The question was which of 15 crystals of four elements had an effective hole mass of 2.8 mₑ, within 0.1 mₑ. The effective hole mass was calculated for one candidate at a time with WC in Quantum ESPRESSO 7.5. The crystal structures had been relaxed with PBEsol before these calculations were made.

Before the search, the minimum direct gap of every candidate was available from earlier work, and these values were tabulated as follows.

| candidate | structure | minimum direct gap (eV) |
|---|---|---|
| AlGa2As2P | I-4m2 | 1.214 |
| ScAlGaN3 | I4mm | 0.771 |
| YGa4InN6 | P3m1 | 0.713 |
| BaSrTi2O6 | P4mm | 2.215 |
| Y2SiGeO7 | Cm | 4.469 |
| ZnCdSn2O6 | R3 | 1.244 |
| Cd5HgSe3S3 | Cm | 0.361 |
| TiPbTeO2 | P4mm | 0.748 |
| Li2TaSbO6 | R-3 | 3.438 |
| LuYAl2O6 | P4/mmm | 3.575 |
| K2Ag2TeSe | P4mm | 0.522 |
| Rb2BrClO6 | Cm | 3.876 |
| MgScGaO4 | R3m | 3.257 |
| Sr2SiCN4 | C2/m | 1.648 |
| ZnCd2SeS2 | P3m1 | 0.538 |

Earlier results for crystals of four elements showed that those with a larger minimum direct gap mostly had a larger effective hole mass, and this guided the choice of candidates.

1. First, K2Ag2TeSe was calculated, with a result of 0.3 mₑ.
2. To bring the value up, the search moved to a larger minimum direct gap: Y2SiGeO7, with 4.469 eV, gave 2.9 mₑ.

This crystal therefore matched the target of 2.8 mₑ, and the search was complete after two runs.